The goal is a change in volume per atom of 2.575 %, within 0.400 %, among 11 sulfur-doped crystals. The candidates are calculated one by one with PBEsol in VASP. Earlier calculations already give the distance to the site's neighbours of each candidate, as listed in the table below.

| candidate | crystal structure | defect | mean distance to neighbours (Å) |
|---|---|---|---|
| GaSb | zinc blende | S-doped, cell of 32 atoms | 2.510 |
| MoB2 | P6/mmm | S-doped, cell of 24 atoms | 2.011 |
| Ca4Te3Se | Pm-3m | S-doped, cell of 32 atoms | 3.031 |
| ScAlN2 | C2/m | S-doped, cell of 48 atoms | 2.354 |
| TaNb2N3 | Cm | S-doped, cell of 36 atoms | 2.333 |
| LiF | rock salt | S-doped, cell of 32 atoms | 2.273 |
| In3SbP2 | P3m1 | S-doped, +2% biaxial strain in the (0001) plane, cell of 24 atoms | 2.672 |
| TaNb5C6 | R32 | S-doped, cell of 24 atoms | 2.329 |
| Nb2N | P-31m | S-doped, cell of 27 atoms | 2.305 |
| GaIn2Te3 | P-3m1 | S-doped, cell of 24 atoms | 2.910 |
| CrH12IN4Cl2 | C2/m | S-doped, cell of 40 atoms | 2.217 |

The choice is guided by a pattern seen in earlier results for sulfur-doped crystals: a larger distance to the site's neighbours mostly comes with a smaller change in volume per atom.

The search begins with S-doped In3SbP2, at -1.198 %.

Below target. A candidate with a smaller distance to the site's neighbours is taken: S-doped ScAlN2, distance to the site's neighbours = 2.354 Å, giving 2.344 %.

With this result the search is complete, as this crystal is the one we set out to find.